Pressure as a control on the lattice parameter c of Cr2MoO9 (P4/mmm)

At which pressure does the lattice parameter c of Cr2MoO9 (P4/mmm) come to 10.8141 Å, within 0.0100 Å? Calculations with PET-MAD-S 1.6 in UPET are used to answer this. Runs are possible at 0, 2.5, 5 and 10 GPa only, so the answer has to be one of these settings.

A first run is made at 5 GPa and gives 10.8480 Å.

It is known that pressure usually shortens the lattice parameters. With the current value too high, this points to 10 GPa, and the result there is 10.7734 Å.

The search ends without a match. Settings 5 GPa and 10 GPa are neighbours and their results bracket 10.8141 Å, yet both fall outside the tolerance. Of the two, 5 GPa comes closest at 10.8480 Å. Linear interpolation puts the target at about 7.3 GPa.